**Search for a target band gap among crystals that contain scandium**

We search 16 crystals that contain scandium for a band gap of 3.2 eV, allowing a tolerance of 0.2 eV. Each candidate is treated individually with VASP at the G0W0@PBEsol level. Structural relaxation preceded the present calculations and was carried out with PBEsol. Known values of mean atomic mass for the candidates are given below.

```
candidate,mean atomic mass (u)
ScIn3N4 (Pm-3m),55.68
Sc2O3 (P-3m1),27.58
ScPtSb (half-Heusler),120.60
ScAlGaInN4 (P2/m),39.06
ScGaAsP (R3m),55.14
ScAl3O6 (R3),22.19
ScAlIn2N4 (P3m1),44.70
Sc2AlB3N6 (P31m),19.45
ScGaO3 (P6_3/mmc),32.54
ScNbO4 (P-4m2),33.64
ScAlCu2O4 (P-3m1),32.88
Sc2TiSiO7 (Cm),25.26
ScAl2GaN4 (P3m1),28.08
ScAgO2 (P6_3/mmc),46.21
ScInO3 (P6_3/mmc),41.55
ScAlN2 (Pmn2_1),24.99
```

Among crystals that contain scandium, previous calculations indicate that a higher mean atomic mass generally accompanies a smaller band gap, and the selection is made accordingly.

The first candidate is Sc2AlB3N6, with a calculated band gap of 3.5 eV. The value lies above the target. The next candidate, ScAl3O6, has a higher mean atomic mass of 22.19 u and gives 7.9 eV. Contrary to the rule of thumb, ScAl3O6 moved the result away from the target. Evidently the mean atomic mass does not account for everything, and the search goes on. With the result too high, ScIn3N4 is selected for its higher mean atomic mass (55.68 u). Its calculated value is 0.7 eV. The linear estimate based on the preceding two results gives a mean atomic mass of roughly 44.05 u. We therefore calculate ScAlIn2N4 (44.70 u), the closest remaining candidate, and obtain 1.7 eV. Drawing a straight line through the last two points, the target corresponds to a mean atomic mass near 28.23 u. Of those left, ScAl2GaN4 is closest at 28.08 u, and its result is 4.4 eV. A linear estimate from the two most recent results suggests a mean atomic mass of approximately 35.47 u. The nearest remaining candidate is ScNbO4, with 33.64 u, which yields 3.1 eV. Its result meets the target of 3.2 eV, so this is the crystal that was looked for.